At which biaxial strain in the (10-10) plane does SiPbC2 (P3m1) attain a minimum direct gap of 0.80 eV, within a tolerance of 0.01 eV? Calculations with PW91 in SIESTA are used to answer this. Runs can be carried out at -1.5, -1, -0.5 and 0 % only.

The search begins at -0.5 %, where the result is 0.76 eV.

As the value is too low and its dependence on the setting is not yet known, the next run is made at -1.5 %, with the result 0.88 eV.

On a linear estimate from the last two runs, the target lies near -0.83 %. The closest setting available is -1 %, and the result there is 0.82 eV.

The workflow reports no setting within the tolerance. The target of 0.80 eV falls between the results for the adjacent settings -1 % and -0.5 %. The smaller deviation occurs at -1 %, which gives 0.82 eV, and a straight-line interpolation between the two results reaches the target at about -0.83 %.